Take MgO (rock salt). We change its biaxial strain in the (001) plane until the strain normal to the plane is 1.4 %, within 0.1 %. The calculations are PBEsol, done in SIESTA 5.4.2. The catch is that runs exist for -2.4, -1.2, +1.2 and +2.4 % and for nothing in between.

First try: +2.4 %. That gives -1.1 %. The value came out too low. What we know is that a crystal that is stretched in a plane usually gets thinner across it. So -1.2 % is the sensible next step. It gives 0.7 %.

Draw a straight line through the last two runs. It hits the target at about -2.6 %. The nearest setting we can use is -2.4 %, and it gives 1.4 %. This is close enough to 1.4 %. We are done, after three runs.

This table puts every run from the text in one place. It keeps the order in which they ran.

```
strain (%)	normal strain (%)
2.4	-1.1
-1.2	0.7
-2.4	1.4
```